For InAlN2 (Cm), the biaxial strain in the (100) plane giving a minimum direct gap of 2.317 eV within 0.020 eV is searched for, using HSE06@PBE as implemented in GPAW 26.7.0. The crystal structures had previously been relaxed with r2SCAN. The settings considered here are restricted to -1.2, 0, +1.2 and +2.4 %.

The search is begun at -1.2 %, where 2.382 eV is found.

Since the result at the outermost setting already exceeded the target, only settings on one side were left. The calculation was then repeated with 0 %, which gave 2.278 eV. The search therefore ends without a suitable setting. Although 2.317 eV is bracketed by the results for -1.2 % and 0 %, neither is close enough. 0 % comes nearest, giving 2.278 eV. By linear interpolation, the target would be reached at about -0.5 %.